For 11 films that contain zinc, an ionisation energy of 6.32 eV is sought, within 0.05 eV. One candidate at a time is calculated, using LDA in GPAW. For the structures, an earlier relaxation with PBE was used.

Earlier work provides band gap for each candidate, as listed in the following table.

```
candidate	crystal structure	film	band gap (eV)
ZnO(10-10)	wurtzite	11.4 Å	0.867
ZnBe3TeSe2S(010)	Cm	3.8 Å	1.739
ZnP2(001)	P2_1/c	11.2 Å	0.325
ZnHg2SeS2(11-20)	P3m1	8.3 Å	0.921
ZnCd2Te3(11-20)	P3m1	9.2 Å	1.372
HgZnTe2(11-20)	R3m	11.3 Å	0.726
ZnBeO2(11-20)	P3m1	5.9 Å	2.497
ZnWO4(001)	P2/c	10.0 Å	3.108
ZnS(10-10)	wurtzite	6.7 Å	2.221
ZnGeP2(110)	I-42d	5.8 Å	0.278
Na2MgZnSb2(100)	–	9 Å, Mg at the surface	0.269
```

The choice is guided by earlier results for films that contain zinc. In these, a larger band gap mostly went with a higher ionisation energy. The first choice is ZnO(10-10), with a result of 6.24 eV. This is too low. So a crystal with a larger band gap is taken next: ZnHg2SeS2(11-20), with 0.921 eV. It gives 5.91 eV. The rule of thumb fails for ZnHg2SeS2(11-20). Its result lies further from the target. The band gap alone is not enough. The search proceeds. Being below the target, this points to a crystal with a larger band gap, and ZnCd2Te3(11-20), at 1.372 eV, yields 5.51 eV. Against the rule of thumb, ZnCd2Te3(11-20) led away from the target. Clearly, the band gap does not decide everything. Further candidates are tried. Being too low, this calls for a candidate with a band gap that is larger. ZnS(10-10), at 2.221 eV, gives 6.33 eV. This is the crystal that was looked for, and the search ends.